**Which of the crystals that contain platinum has the maximum zone-centre phonon frequency without LO shift we want**

We're looking through 12 crystals that contain platinum for a maximum zone-centre phonon frequency without LO shift of 381.69 cm⁻¹, with a tolerance of 10.00 cm⁻¹. The maximum zone-centre phonon frequency without LO shift of each candidate is calculated with PET-MAD-S 1.6 in UPET as we go. Earlier calculations have the mean nearest-neighbour distance for all the candidates, listed below.

```json
[
  {"candidate": "PtRu7 (Fmm2)", "mean nearest-neighbour distance (Å)": 2.65},
  {"candidate": "HfPt8Mo (P-1)", "mean nearest-neighbour distance (Å)": 2.76},
  {"candidate": "BaPtPb (P-6m2)", "mean nearest-neighbour distance (Å)": 3.04},
  {"candidate": "Li2Pt (P6/mmm)", "mean nearest-neighbour distance (Å)": 2.49},
  {"candidate": "PtSb (NiAs type)", "mean nearest-neighbour distance (Å)": 2.78},
  {"candidate": "PdPtSiGe (P2_1/m)", "mean nearest-neighbour distance (Å)": 2.46},
  {"candidate": "Ta6PtRh (P4/mmm)", "mean nearest-neighbour distance (Å)": 2.76},
  {"candidate": "Ba3PtO4 (I4/mmm)", "mean nearest-neighbour distance (Å)": 2.31},
  {"candidate": "ZrTiPt2Si4 (Pm)", "mean nearest-neighbour distance (Å)": 2.55},
  {"candidate": "PdPt7Si7Ge (Pm)", "mean nearest-neighbour distance (Å)": 2.44},
  {"candidate": "Pt9Mo (P-6m2)", "mean nearest-neighbour distance (Å)": 2.75},
  {"candidate": "PtBi2 (Pa-3)", "mean nearest-neighbour distance (Å)": 2.80}
]
```

Here is what guides the choice: among crystals that contain platinum, a larger mean nearest-neighbour distance mostly goes with a lower maximum zone-centre phonon frequency without LO shift, going by earlier results.

Starting with Pt9Mo, we get a maximum zone-centre phonon frequency without LO shift of 239.70 cm⁻¹. Below the target. Next is Li2Pt, whose mean nearest-neighbour distance is smaller at 2.49 Å, giving 499.26 cm⁻¹. If the change between the last two results were linear, the target would sit at a mean nearest-neighbour distance of about 2.61 Å. Among those left, PtRu7 is closest at 2.65 Å. It gives 242.35 cm⁻¹. Taking a straight line through the last two results, the target lands at a mean nearest-neighbour distance near 2.56 Å, so we try ZrTiPt2Si4, at 2.55 Å, and get 383.82 cm⁻¹. So this is the crystal we were looking for.